Screening crystals that contain zinc for a given band gap

We search 13 crystals that contain zinc for a band gap of 1.913 eV, within 0.100 eV. Each candidate is calculated in turn with vdW-DF-cx in SIESTA. The geometries come from an earlier relaxation with PBEsol. The table below gives the known mean atomic mass of each candidate.

| candidate | mean atomic mass (u) |
|---|---|
| ZnGeN2 (Pna2_1) | 42 |
| NaZnAs (P4/nmm) | 54 |
| MgZnSe2 (P6_3mc) | 62 |
| Zn4CdSe5 (R3m) | 77 |
| Mg2Zn3CdO6 (Cm) | 38 |
| La2MnZnO6 (R-3) | 49 |
| MgZn2CdO4 (Amm2) | 41 |
| Cu2ZnSnSe4 (I-42m) | 78 |
| ZnBeO2 (I-42d) | 27 |
| ZnCu6Bi (P-6m2) | 82 |
| ZnSnPbS3 (P3m1) | 81 |
| ZnCd3Se4 (Cmmm) | 90 |
| ZnSiN2 (Pna2_1) | 30 |

For crystals that contain zinc, a higher mean atomic mass mostly goes with a smaller band gap. The search uses this trend to pick candidates.

First comes ZnSnPbS3. Its result is 0.000 eV. Too low. The next candidate should have a lower mean atomic mass. ZnGeN2, at 42 u, gives 1.923 eV. This crystal meets the target of 1.913 eV. No more candidates need testing.